## Finding a crystal with a target band gap among crystals of space group P31m

The aim is to find, among 8 crystals of space group P31m, a crystal whose band gap is 1.271 eV to within 0.050 eV. The band gap was computed with LDA in Quantum ESPRESSO, one candidate at a time. We did not relax the structures again. They had already been relaxed with PBEsol. For all candidates, the mean atomic mass is already known. The values are given in the following table.

| candidate | mean atomic mass (u) |
|---|---|
| Pt6Si2Ge | 144 |
| Mg2ZnCd3Te6 | 101 |
| AlGa2In3As6 | 80 |
| AlGa2In3N6 | 50 |
| Al2GaB3N6 | 20 |
| ScAl2In3N6 | 44 |
| Al2GaIn3N6 | 46 |
| Al6Sb3As2P | 59 |

Among crystals of space group P31m, a higher mean atomic mass mostly goes with a smaller band gap, according to earlier results. This guides which candidate to try next.

We started with Al2GaB3N6, which gives 3.890 eV.

This is too high, so the next candidate should have a higher mean atomic mass. We chose Mg2ZnCd3Te6, with a mean atomic mass of 101 u, which gives 1.085 eV.

This is too low, so the next candidate should have a lower mean atomic mass. We chose AlGa2In3As6, with a mean atomic mass of 80 u, which gives 0.000 eV.

The rule of thumb fails for AlGa2In3As6, whose result lies further from the target. The mean atomic mass alone does not determine the outcome, so we proceed with further candidates. Since the result is too low, we moved to a lower mean atomic mass and calculated ScAl2In3N6 (44 u), obtaining 1.301 eV.

This crystal satisfies the target of 1.271 eV, which ends the search.